Matching a wanted density within crystals that contain aluminium

Here the goal is a density of 10.504 g/cm³, to within 0.200 g/cm³, among 13 crystals that contain aluminium. I did the calculations one by one with SevenNet-0 in SevenNet.

Here are the candidates with their known mean atomic mass:

```json
[
  {"candidate": "Al2GaInP4", "structure": "P3m1", "mean atomic mass (u)": 45.3},
  {"candidate": "AlB5Sb6", "structure": "Cm", "mean atomic mass (u)": 67.6},
  {"candidate": "ZrMnAlCo", "structure": "F-43m", "mean atomic mass (u)": 58.0},
  {"candidate": "TiTaNbAl9", "structure": "Fmm2", "mean atomic mass (u)": 47.0},
  {"candidate": "ScAl4GaN6", "structure": "P3m1", "mean atomic mass (u)": 25.6},
  {"candidate": "ScAl2GaN4", "structure": "P3m1", "mean atomic mass (u)": 28.1},
  {"candidate": "ZrNb2Mn8Al", "structure": "P3m1", "mean atomic mass (u)": 62.0},
  {"candidate": "Al5Co2", "structure": "P6_3/mmc", "mean atomic mass (u)": 36.1},
  {"candidate": "AlInCo2Cu2", "structure": "P3m1", "mean atomic mass (u)": 64.5},
  {"candidate": "TaAlCoNi", "structure": "P4mm", "mean atomic mass (u)": 81.4},
  {"candidate": "Al5B3N8", "structure": "Pm", "mean atomic mass (u)": 17.5},
  {"candidate": "Al3BAs2P2", "structure": "Pm", "mean atomic mass (u)": 37.9},
  {"candidate": "TiAl2Co2Ni", "structure": "P-4m2", "mean atomic mass (u)": 46.4}
]
```

I chose the next candidate using a trend from earlier results: for crystals that contain aluminium, a higher mean atomic mass mostly means a higher density. First I calculated Al5Co2 and got 4.332 g/cm³. That is too low. The next candidate has a higher mean atomic mass. It is TaAlCoNi, at 81.4 u, and it gives 10.436 g/cm³. So this is the crystal I was looking for.